Among 15 crystals that contain tin, I searched for a minimum direct gap of 0.973 eV within 0.100 eV, running PBEsol in GPAW for one candidate at a time.

The table lists the candidates and their mean atomic mass, which is known in advance.

```
candidate,structure,mean atomic mass (u)
Cs2SnF6,Fm-3m,55.39
HfTi2SnO8,P2,43.41
SnO2,P2_13,50.24
SiGe2SnO8,Imm2,35.00
CsLaSn2O6,I-42m,60.52
SnPbO3,R32,74.78
Si3Ge4Sn,Pmm2,61.69
WSn2O5,C2/m,62.66
SnPb3Te4,P4/mmm,156.34
SnPb2Te2Se,P-3m1,144.55
Si7GeSn4,Pm,62.01
SrCdSn2O6,R3,53.34
Mg2ZrSnO6,Fm-3m,35.45
HfSnSe2S2,C2,86.54
Cs2SnPbI6,P4/m,135.31
```

Earlier results for crystals that contain tin show that those with a higher mean atomic mass mostly have a smaller minimum direct gap. That guides the choice here. Starting with Si7GeSn4, the minimum direct gap comes out as 0.180 eV. The result is too low. HfTi2SnO8, whose mean atomic mass is 43.41 u and so lower, gives 3.174 eV. Linear estimate from the last two points: mean atomic mass about 57.08 u. Nearest candidate left: Cs2SnF6 at 55.39 u. Result: 5.811 eV. The rule of thumb fails for Cs2SnF6: its result is further from the target, so mean atomic mass is not all that counts. Since the value is too high, a higher mean atomic mass is needed. Si3Ge4Sn, with 61.69 u, gives 0.275 eV. Too low. Moving to a lower mean atomic mass, I ran CsLaSn2O6 (mean atomic mass 60.52 u) and got 1.039 eV. That is close enough to 0.973 eV to be within the tolerance, so this crystal is the one sought.